**Which biaxial strain in the (110) plane yields the wanted volume per atom in Si3Ge (P-4m2)**

Which biaxial strain in the (110) plane gives Si3Ge (P-4m2) a volume per atom of 21.410 Å³? A deviation of up to 0.070 Å³ is accepted. The volume per atom is calculated with PBE in CP2K. Runs are possible only at 0, +1.2, +2.4 and +3.6 %.

Start at 0 %. This gives 21.197 Å³. Current value: too low. Because stretching a crystal usually gives it more volume, we move to +2.4 %. Result: 21.856 Å³. Assuming a straight line through the last two runs, the target falls at about +0.8 %. The nearest setting, +1.2 %, gives 21.529 Å³. Result of the search: no setting fits. 21.410 Å³ sits between the values for the neighbours 0 % and +1.2 %, and both are too far off. The nearer is +1.2 %, at 21.529 Å³. Joining the two results by a straight line gives about +0.8 %.